At which strain along [110] under uniaxial stress does the volume per atom of BN (zinc blende) come to 5.96 Å³, within 0.01 Å³? This is determined below with r2SCAN in the unnamed code. The settings considered here are restricted to -2.4, -1.2, 0, +1.2 and +2.4 %.

Starting at 0 %, the calculation gives 5.88 Å³. It is known that stretching a crystal usually gives it more volume. With the current value too low, the calculation was therefore repeated at +2.4 %, which yielded 5.99 Å³. A straight line through the last two runs reaches the target at about +1.7 %. The nearest available setting, +1.2 %, gives 5.94 Å³. No setting was found that meets the target. The results for +1.2 % and +2.4 %, which are adjacent, enclose 5.96 Å³, yet both lie outside the tolerance. The nearest value, 5.94 Å³, is obtained with +1.2 %, and a straight line between the two results reaches the target at roughly +1.7 %.